The aim was to find the pressure at which NaScO2 (R-3m) has a minimum direct gap of 7.269 eV, to within 0.002 eV, using G0W0@PBEsol calculations in VASP. Before the calculations, the structures were relaxed with a different method, PBEsol. Calculations are available only at 0, 2, 4 and 8 GPa, so the answer is limited to these settings.

A first calculation at 0 GPa yields 7.011 eV. With the first run at an extreme setting giving too low a value, there was only one way to go, and 2 GPa was run next, giving 7.200 eV. Since the value moved toward the target without reaching it, we went on to 4 GPa, which yields 7.269 eV. This is within the tolerance, which ends the search after three runs.